Which of the crystals of three elements has the wanted minimum direct gap

Among 13 crystals of three elements, we look for one with a minimum direct gap within 0.2 eV of 4.3 eV. Calculations with PBE in Quantum ESPRESSO are run for one candidate at a time. The geometry of each crystal was taken from a previous relaxation with PBEsol. We already know the mean atomic mass of each candidate. The values are these:

\begin{tabular}{lr}
\hline
candidate & mean atomic mass (u) \\
\hline
Ag2Ge2O3 (R-3m) & 58 \\
KZnF3 (cubic perovskite) & 32 \\
K4BeP2 (R-3m) & 32 \\
Y4AlN5 (R-3m) & 45 \\
La2Zr2O7 (Fd-3m) & 52 \\
MgZnTe2 (R3m) & 86 \\
AlB3N4 (P3m1) & 14 \\
YAlO3 (R3) & 33 \\
AlGaO3 (R-3) & 29 \\
Zn4PbSe5 (R3m) & 86 \\
Zn5Te3Se2 (I-4m2) & 87 \\
LiYS2 (R-3m) & 40 \\
Hf3Sn3N8 (Imm2) & 72 \\
\hline
\end{tabular}

For crystals of three elements, earlier results show that mean atomic mass and minimum direct gap mostly move in opposite directions: a higher mean atomic mass usually means a smaller minimum direct gap. The choice follows from this.

We begin with Ag2Ge2O3. Its minimum direct gap comes out as 0.7 eV.

The value falls short of the target, which points to a crystal with a lower mean atomic mass. AlB3N4 has 14 u, and its calculation gives 5.0 eV.

A straight line through the last two results puts the target at a mean atomic mass of about 21 u. Among the remaining candidates, AlGaO3 comes nearest, with 29 u, and gives 4.3 eV.

Since this result lies within the tolerance, this crystal is the one sought.